# Screening crystals of space group Cmcm for a chosen minimum direct gap

Goal: find, among 16 crystals of space group Cmcm, one with a minimum direct gap of 1.8 eV (±0.3 eV). Each candidate is calculated in turn with PBE0@PBE in GPAW 26.7.0. Geometries come from an earlier relaxation with PBEsol. Known mean atomic mass of each candidate:

```
candidate  mean atomic mass (u)
Ga2O3                     37.49
CsAgCl2                   77.92
Zr3N2O3                   43.71
SrBiIO2                   91.10
CsKCl2                    60.73
Pb2O3                     92.48
CsLiO                     51.95
LiClO4                    17.73
AgAuS                    112.30
MgCdHF3                   32.45
CsAgO                     85.59
MgSO4                     20.06
KAgO2                     44.74
NaHO                      13.33
NaMgF3                    20.86
NaClO4                    20.41
```

For crystals of space group Cmcm, previous calculations show mean atomic mass and minimum direct gap mostly moving in opposite directions: a higher mean atomic mass, a smaller minimum direct gap. The choice follows from that.

First candidate SrBiIO2, result 5.0 eV.

Above the target. A higher mean atomic mass is tried with AgAuS (112.30 u), which gives 1.9 eV.

This crystal fits, so the search stops.